The search is for one of 12 films that contain yttrium with an electron affinity of 2.501 eV, give or take 0.070 eV. Each candidate is calculated in turn with r2SCAN in VASP.

The band gap of every candidate is known from previous calculations. Here they are:

| candidate | crystal structure | film | band gap (eV) |
|---|---|---|---|
| YSc2In3N6(100) | C2/m | 13.9 Å | 1.719 |
| YAsO4(001) | I4_1/a | 5.6 Å | 4.565 |
| Y2HfO5(001) | Cmcm | 16.1 Å | 3.626 |
| YSc4N5(100) | C2/m | 13.9 Å | 0.576 |
| YSc2AlInN5(010) | Imm2 | 4.6 Å | 1.568 |
| NaYS2(11-20) | R-3m | 4.0 Å | 3.585 |
| Cs2YAgF6(110) | Fm-3m | 13.3 Å | 3.064 |
| YSc2InN4(100) | I4/mmm | 11.6 Å | 1.351 |
| YPO4(110) | I4_1/amd | 9.7 Å | 5.446 |
| YAuSn(110) | half-Heusler | 4.7 Å | 0.416 |
| Y2O3(010) | Pccn | 12.1 Å | 2.667 |
| YN(001) | rock salt | 14.6 Å | 0.597 |

Earlier results for films that contain yttrium offer a useful guide: those with a larger band gap mostly have a smaller electron affinity.

The search begins with YAuSn(110), giving 3.461 eV. The value lies above the target. A crystal with a larger band gap should help, so Y2O3(010) (2.667 eV) is next, giving 1.549 eV. Drawing a straight line through the last two points suggests a band gap of roughly 1.546 eV. The nearest remaining candidate is YSc2AlInN5(010) (1.568 eV), which gives 2.283 eV. On a straight line through the last two results, the target falls at a band gap of about 1.242 eV. So we try YSc2InN4(100), the closest one left at 1.351 eV, and get 2.515 eV. This is the crystal we were looking for.